Take TiMo (Cmmm). Which pressure gives it a density of states at the Fermi level of 1.060 states/eV per atom, to within 0.006 states/eV per atom? We'll find out by running revTPSS in VASP. The structures weren't relaxed with the same method. That was done beforehand with PBE. We can't pick any setting we like. We can run at 0, 4, 8, 12 and 16 GPa, and only there.

First run: 0 GPa. Result: 1.195 states/eV per atom. Too high at the extreme setting. So we can drop that end and look only the other way. 8 GPa is next. The result is 1.111 states/eV per atom. Put a straight line through those two points. The target sits at roughly 12.9 GPa. We run 12 GPa, the nearest setting, and get 1.078 states/eV per atom. A linear estimate from the last two runs says about 14.2 GPa. Closest available is 16 GPa. It gives 1.049 states/eV per atom. No setting hits the target. 1.060 states/eV per atom falls between the results of 12 GPa and 16 GPa, which are neighbours. Both miss the tolerance. 16 GPa comes closest, at 1.049 states/eV per atom. Drawing a line between them, we would hit the target near 14.5 GPa.